At which biaxial strain in the (001) plane does Mo6C5 (C2/m) reach a volume per atom of 11.519 Å³, within 0.020 Å³? This is determined by calculations with PBE in VASP. Runs exist for -0.8, 0, +0.8 and +1.6 % only. Other settings are not covered.

At 0 %, the first calculation yields 11.415 Å³.
+0.8 % is chosen next. The value so far is too low, and stretching a crystal usually gives it more volume. The run with +0.8 % gives 11.530 Å³.
The result matches 11.519 Å³ within the tolerance. The search ends after two runs.